From 16 crystals of four elements, a crystal with a band gap of 3.14 eV, within 0.09 eV, is to be found. Candidates are calculated singly with GLLB-SC in GPAW. Relaxation of the crystal structures had been carried out with rev-vdW-DF2 in advance.

Each candidate is listed below together with its known mean atomic mass.

<table>
<tr><th>candidate</th><th>mean atomic mass (u)</th></tr>
<tr><td>MoSiN2Cl4 (Amm2)</td><td>36.73</td></tr>
<tr><td>W3MoTe3S5 (Pm)</td><td>99.21</td></tr>
<tr><td>Sn4TeSeS2 (Pm)</td><td>93.19</td></tr>
<tr><td>Ge3PbSe3S (Pm)</td><td>86.76</td></tr>
<tr><td>Sn4AsClF4 (Cm)</td><td>66.12</td></tr>
<tr><td>PdPtSe2S2 (P-1)</td><td>87.26</td></tr>
<tr><td>ScGe2SbSe5 (P3m1)</td><td>78.54</td></tr>
<tr><td>GaB3PN3 (Pmm2)</td><td>21.89</td></tr>
<tr><td>SiSnS2F2 (Pmn2_1)</td><td>41.49</td></tr>
<tr><td>PbHClO (Pnma)</td><td>64.91</td></tr>
<tr><td>SrPbSbI (R3m)</td><td>135.87</td></tr>
<tr><td>GeSnTeSe (Pmc2_1)</td><td>99.48</td></tr>
<tr><td>SiSnSe2F2 (Pmn2_1)</td><td>57.12</td></tr>
<tr><td>WMoTe3Se (C2/m)</td><td>123.59</td></tr>
<tr><td>GeSnBi4S8 (C2/m)</td><td>91.70</td></tr>
<tr><td>Ge3PbTe3S (Pm)</td><td>104.99</td></tr>
</table>

For crystals of four elements, earlier calculations indicate that the band gap is mostly smaller where the mean atomic mass is higher. Candidates are selected with this in mind. For SiSnSe2F2, the first candidate, the band gap comes out as 2.31 eV. This is too low, so a crystal with a lower mean atomic mass is taken next: MoSiN2Cl4, with 36.73 u. It gives 3.14 eV. The search among the crystals ends here, since this one fulfils the condition.